We determine the strain along [001] under uniaxial stress at which the volume per atom of ZrTi3O8 (C222) reaches 12.50 Å³, within 0.01 Å³, using PET-OMat-S calculations in UPET. Calculations are available only at -3, -1.5, 0, +1.5 and +3 %.

Starting at 0 %, we obtain 12.44 Å³. It is known that stretching a crystal usually gives it more volume. As the result was too low, the search moved to +3 % and obtained 12.50 Å³. With this, the search for 12.50 Å³ is complete after two runs.